The goal is a mean nearest-neighbour distance of 2.0861 Å for HfO2 (P2_1/c), within 0.0010 Å. We vary the strain along [010] under uniaxial stress and calculate each setting with PET-MAD-S 1.6 in UPET 0.3.1. The workflow accepts only 0, +0.8, +1.6 and +2.4 % as settings, so the answer has to come from this list.

The first run, at +1.6 %, gives 2.0841 Å.
So far the result is too low. We know that stretching a crystal usually moves its atoms apart, so the next run uses +2.4 % and gives 2.0895 Å.
No setting reaches 2.0861 Å within the tolerance. The target lies between the results for +1.6 % and +2.4 %, but neither comes close enough. The closest is +1.6 %, with 2.0841 Å. A straight line between the two results reaches 2.0861 Å at about +1.90 %.